### Tuning the in-plane stress of ZnCd5S6 (P3m1) by biaxial strain in the (0001) plane

The task is to find the biaxial strain in the (0001) plane at which ZnCd5S6 (P3m1) has an in-plane stress of -0.71 GPa, within 0.10 GPa. The runs use Stillinger-Weber in LAMMPS. Runs can be made only at -1, -0.5, +0.5 and +1 %. Settings in between cannot be run.

Start at +1 %. Result: 1.42 GPa. Because more stretching needs more tensile stress and the current value is too high, the next setting to try is -0.5 %. This yields -0.73 GPa. The result is close enough to the target -0.71 GPa. No further run is needed. For exactly -0.71 GPa, interpolation gives about -0.486 %.